## Search among crystals of space group P31m for a given band gap

Which of 12 crystals of space group P31m has a band gap within 0.100 eV of 3.102 eV? Candidates are calculated one by one with r2SCAN+D3(BJ) in VASP.

The table lists the formation energy of each candidate, taken from earlier calculations.

```
candidate   formation energy (eV/atom)
Ga5InSe9                       -0.5405
Mg6TeSe5                       -1.3893
PtPb2                          -0.1951
PtBi2                          -0.2187
Mg6Te5Se                       -1.0998
Sn3Se5S                        -0.4610
Hf3Se5S                        -1.6194
GeSn2Pb3P6                      0.0484
Mg3ICl5                        -2.0616
SiGeBi2Te6                     -0.2022
Pt6Te6SeS5                     -0.3907
Ge2SnPb3P6                      0.0625
```

The candidates are crystals of space group P31m. For such crystals of space group P31m, earlier results link a higher formation energy with a smaller band gap in most cases. The choice relies on this link. The first candidate is Mg6TeSe5, with a band gap of 3.269 eV. To bring the value down, Mg6Te5Se is calculated next, with a higher formation energy of -1.0998 eV/atom. It yields 3.074 eV. This is within the tolerance. The search ends after two runs with this crystal.